Question: which of 13 crystals of space group Pm-3m has a mean nearest-neighbour distance of 1.85 Å, within 0.04 Å? The mean nearest-neighbour distance is calculated with PET-OMat-S in UPET, one candidate at a time.

The table gives the known mean atomic mass for every candidate.

| candidate | mean atomic mass (u) |
|---|---|
| Al4As3P | 45.46 |
| CdSn3O4 | 66.57 |
| MgMn3C | 40.23 |
| Sn4SeS3 | 81.25 |
| CaB6 | 14.99 |
| SrB6 | 21.78 |
| InCo3C | 60.73 |
| YSc3N | 47.56 |
| MnSn3Te4 | 115.18 |
| MgB6 | 12.74 |
| Al8Pt7Ru | 105.16 |
| Ta4PC3 | 98.85 |
| Mn3ZnN | 48.84 |

For crystals of space group Pm-3m, earlier results suggest that the mean nearest-neighbour distance is mostly larger where the mean atomic mass is higher, so the choice follows the mean atomic mass.

First candidate: CdSn3O4, with a mean nearest-neighbour distance of 2.52 Å. To come down, the next choice is MgB6, whose mean atomic mass of 12.74 u is lower. It gives 1.84 Å. This is the crystal that was wanted, and the search ends.